Which biaxial strain in the (0001) plane brings the volume per atom of SiGe (wurtzite) to 21.4 Å³, within 0.1 Å³? The answer is sought with PET-OMat-S in UPET 0.3.1. Calculations are available only at the following settings: -2.4, -1.6, -0.8 and 0 %.

We start at 0 % and obtain 22.0 Å³.

So far the result is too high. It is known that stretching a crystal usually gives it more volume. The search therefore continues with −0.8 % and obtains 21.7 Å³.

Drawing a straight line through the last two results puts the target near −1.60 %. At the nearest setting, −1.6 %, the result is 21.4 Å³.

That falls within the tolerance, which ends the search. It took three runs in total.